## Search over pressure for a target lattice parameter c of NbAl3 (I4/mmm)

Runs with PBE in VASP were carried out on NbAl3 (I4/mmm) to find the pressure that gives a lattice parameter c of 8.580 Å, within 0.007 Å. Only the settings 0, 1.5, 3 and 6 GPa are available for the runs.

A first run was made at 0 GPa, giving 8.631 Å. Because pressure usually shortens the lattice parameters, a value that is too high indicates on which side the next setting should lie. The run is therefore made with 1.5 GPa. It gives 8.596 Å.

The next run was made further along, at 3 GPa, because the last step had not gone far enough. It gave 8.562 Å. The search is concluded without a suitable setting being found. The target, 8.580 Å, falls between the results for 1.5 GPa and 3 GPa, but both lie outside the tolerance. The best result is 8.596 Å, obtained with 1.5 GPa, and the target would be reached at about 2.2 GPa by linear interpolation.